# Crystals of three elements: screening by mean nearest-neighbour distance

The question considered here is which of 10 crystals of three elements has a mean nearest-neighbour distance of 2.048 Å, within 0.040 Å. The mean nearest-neighbour distance is calculated for one candidate at a time with SevenNet-0 in SevenNet 0.13.0.

Each candidate is listed below with its mean atomic mass, a quantity already known:

```
candidate,mean atomic mass (u)
MgZn5O6 (P3m1),37
Cs2PtBr6 (Fm-3m),104
Mg3ZnO4 (Cmmm),25
SbHF2 (P4/mmm),40
Ti3VO8 (Cm),27
YAuO2 (R-3m),79
Zr3Nb3Hg2 (P321),119
Fe2Co3Ni3 (P-4m2),58
Zr3HfAl12 (Amm2),48
Si7GeC8 (R3m),23
```

For crystals of three elements, previous results indicate that the mean nearest-neighbour distance is mostly larger where the mean atomic mass is higher. The choice of the next candidate is based on this trend. For Cs2PtBr6, the first candidate, the calculation yields 2.823 Å. Since the value is too high, MgZn5O6 is calculated next, its mean atomic mass (37 u) being lower. The result is 2.000 Å. Drawing a straight line through the last two points, one expects the target at a mean atomic mass of roughly 41 u. SbHF2, with 40 u, lies nearest to this and yields 2.169 Å. The search ends without a match. From the results so far and the rule that guided the search, the wanted crystal should have a mean atomic mass between 37 u and 40 u. None of the untried candidates falls in that range. The closest result was that of MgZn5O6, at 2.000 Å.